Target: a density of 3.954 g/cm³ within 0.009 g/cm³ for Al2SbAs (Cm). Variable: biaxial strain in the (100) plane. Calculations: PBEsol, VASP 6.6.1. Only the settings -1.6, -0.8, 0, +0.8 and +1.6 % are available for calculation.

Run 1 (0 %): 3.998 g/cm³. The value is too high. Given that stretching a crystal usually lowers its density, the appropriate next setting is +0.8 %. The run with +0.8 % gives 3.953 g/cm³. That meets the target of 3.954 g/cm³ within the tolerance, so no further run is needed.